At which shear strain between [001] and [110] does the mean nearest-neighbour distance of GeO2 (rutile) reach 1.8686 Å, within 0.0008 Å? SOGGA11 calculations in VASP are used to find out. Runs are available only at 0, +1.5, +3 and +4.5 %.

A first calculation at 0 % yields 1.8795 Å. The starting run, at the edge of the range, returned a value above the target. This leaves settings on a single side. The run with +1.5 % follows and yields 1.8741 Å. A linear estimate from the last two runs puts the target near +3.0 %. The closest setting available is +3 %, and it yields 1.8689 Å. The search is complete after three runs, since this value is within the tolerance.